At which strain along [010] under uniaxial stress does the band gap of Al2Ga4AsP5 (Pmm2) come to 2.71 eV, within 0.01 eV? We answer this with PBE0@PBE calculations in GPAW. The crystal structures stem from an earlier PBEsol relaxation. Runs are available at -1.5, -1, -0.5 and 0 % and at no other setting.

We start at −1.5 % and obtain 2.61 eV.

With the first run at an end setting already too low, the search continues in the one direction left open. It tries −0.5 % and obtains 2.71 eV. The result lies within the tolerance, which ends the search after two runs.